Among 12 crystals of space group C2/m, we look for one whose Debye temperature is 624 K, allowing 20 K. Each candidate's Debye temperature is calculated in turn using PBEsol in the unnamed code. What we know beforehand is the mean atomic mass of every candidate, listed here:

```
candidate      mean atomic mass (u)
Cs2CuAuO2                      93.1
Ce3TiO8                        49.7
NbWSi4                         64.8
NaIn3Ag2S6                     64.6
Ba5SeS4                        89.4
Sc2Sn2O7                       39.9
Lu2Pb2O7                       79.7
Ba2SrCaAg4Bi4                 139.1
Mg6Te5Se                       71.9
Mg4NiO5                        23.6
W3Mo5N8                        71.5
Mg2TiGeO6                      26.5
```

For crystals of space group C2/m, earlier results indicate that the mean atomic mass and the Debye temperature mostly move in opposite directions, with a higher mean atomic mass going with a lower Debye temperature. We let this guide the search. The first candidate is NaIn3Ag2S6, whose Debye temperature comes out at 272 K. Since the result is below the target, we turn to a crystal with a lower mean atomic mass, namely Mg4NiO5 (23.6 u). It gives 826 K. Drawing a straight line through the last two results, we expect the target near a mean atomic mass of 38.5 u. The closest remaining candidate is Sc2Sn2O7 (39.9 u), which yields 402 K. A straight line through the last two results puts the target at a mean atomic mass of about 31.4 u. Of the candidates left, Mg2TiGeO6 comes nearest with 26.5 u, and it gives 644 K. This is the crystal we were looking for, so the search ends here after four runs.